At which biaxial strain in the (111) plane does the extinction coefficient at 589 nm of Nb3Si (Pm-3n) reach 3.696, within 0.007? I answered this with vdW-DF2 calculations in VASP. The crystal structures were relaxed with r2SCAN before these calculations. Runs are possible at -2.4, -1.2, 0, +1.2 and +2.4 % and at no other settings.

I began with 0 % and got 3.681. The value is below the target. To see which direction raises it, I ran +1.2 % next and got 3.715. I stopped here without a setting that works. The neighbours 0 % and +1.2 % give results on either side of 3.696, and neither falls within the tolerance. 0 % comes closest with 3.681. Interpolating linearly between them gives about +0.5 %.